Suppose a band gap of 0.68 eV is required, within 0.07 eV. Which of 12 crystals that contain tin provides it? We calculate candidates one at a time, using the unnamed code with PBE.

Before starting, we collect the volume per atom of each candidate from earlier calculations in a table.

```
candidate         volume per atom (Å³)
SnO2 (Pbcn)                      12.33
Ge3Sn3P8 (R3)                    23.04
TiSn3S8 (R-3m)                   23.56
NiPtSn2 (P-3m1)                  19.21
ZrSn2N4 (Pm)                     17.24
Zr2PtSnS8 (C2/m)                 23.26
Hf2SnPbO6 (Amm2)                 14.70
Si4GeSn3 (Pm-3m)                 21.56
Si3Sn (P3m1)                     23.95
Ge7Sn (P-43m)                    25.43
GeSnSe2 (R-3m)                   25.20
Ba2TiSnO6 (Pmm2)                 13.94
```

For crystals that contain tin, a larger volume per atom mostly goes with a smaller band gap, as earlier results show. We use this to choose.

Starting with GeSnSe2, the calculation gives a band gap of 0.00 eV. To bring the value up, the next candidate has a smaller volume per atom: Si4GeSn3 (21.56 Å³). It returns 0.00 eV. As the value falls short of the target, the next candidate should have a smaller volume per atom. This is ZrSn2N4, at 17.24 Å³, which gives 0.67 eV. This is the crystal we were looking for, so the search ends.